At which thickness of a film with (110) faces does the minimum direct gap of Ga2GeTe (I-42d) reach 0.718 eV, within 0.030 eV? PBEsol calculations in GPAW 26.7.0 answer this. Only the settings 4.2, 8.4, 12.6 and 16.8 Å can be computed.

The search starts at 8.4 Å, which gives 0.917 eV. The value lies above the target. With one point the direction is unknown, so a second run follows at 4.2 Å, giving 1.156 eV. The step took the value away from the target. Going to 12.6 Å instead gives 0.717 eV. The result lies close enough to 0.718 eV, within the tolerance, and the search is complete.